Among 11 crystals of four elements, I searched for one with an elastic constant C33 of 82.5 GPa, to within 2.0 GPa, calculating candidates one by one with Stillinger-Weber in LAMMPS.

For reference, here is the volume per atom of every candidate from earlier calculations.

```
candidate	volume per atom (Å³)
Zn4TeSe2S (P-42m)	23.6
Zn7HgTe2S6 (P3m1)	22.8
Cd4HgSe2S3 (R3m)	26.0
Zn8TeSe3S4 (P3m1)	22.2
Hg6TeSe4S (P3m1)	28.4
Zn2Cd5Se6S (R3m)	25.7
Zn4Hg4SeS7 (P3m1)	22.8
CdHg2Te2S (P3m1)	30.6
Zn6Te3Se2S (P3m1)	25.2
Zn5HgTeSe5 (P3m1)	24.6
Zn2CdHgSe4 (P3m1)	25.2
```

For crystals of four elements, earlier results suggest that the elastic constant C33 is mostly lower when the volume per atom is larger. I pick the next candidate with this in mind. For Zn4TeSe2S, the first candidate, I get 113.5 GPa. Too high, so I move to a larger volume per atom and pick Cd4HgSe2S3 (26.0 Å³). The result is 110.3 GPa. That is too high, so I take a crystal with a larger volume per atom: CdHg2Te2S, with 30.6 Å³. It gives 78.4 GPa. That is too low, so I take a crystal with a smaller volume per atom: Hg6TeSe4S, with 28.4 Å³. It gives 82.2 GPa. This is the crystal I was looking for.